**Which share of Rb replaced by Cs gives Rb2PdC2 (P-3m1) the mean nearest-neighbour distance I wanted**

At what share of Rb replaced by Cs does Rb2PdC2 (P-3m1) reach a mean nearest-neighbour distance of 2.200 Å, within 0.003 Å? I worked it out with PBEsol calculations in VASP. For this I'm restricted to runs at 0, 25, 50, 75 and 100 %.

I started at 100 % and got 2.215 Å.
With the first run placed at one end of the range of settings and its result too high, all remaining candidates lie on a single side. Among them, 75 % comes next, and it gives 2.198 Å.
That meets the target within the tolerance, after two runs.
For exactly 2.200 Å, interpolation between the runs gives about 77.9 %.